# A search among crystals of space group P3m1 for a crystal with a given band gap

The band gap of 11 crystals of space group P3m1 is to be calculated with r2SCAN in VASP, one candidate at a time, until one meets 3.1 eV within 0.1 eV.

Earlier calculations provide the formation energy for every candidate, as summarised below.

```
candidate,formation energy (eV/atom)
Zr2Ge3Pb4C3,0.576
Zr3WMo2N6,-0.918
Cu2TeS,-0.147
Cd2PI,-0.367
YAlO3,-3.318
Si4Ge3Sn2C3,0.412
Zn3Cd3Te5Se,-0.557
Mg4SiGeO8,-2.801
MgHg3Te2S2,-0.489
MgZn2SeS2,-1.146
Sc2AlGaN4,-1.472
```

Among crystals of space group P3m1, a higher formation energy has mostly gone with a smaller band gap in earlier results, which helped direct the search. We begin with Cd2PI, which gives 0.5 eV. The result is below the target, so Sc2AlGaN4, with a lower formation energy of -1.472 eV/atom, is calculated next and gives 3.1 eV. The search thus ends with this crystal as the one that was sought.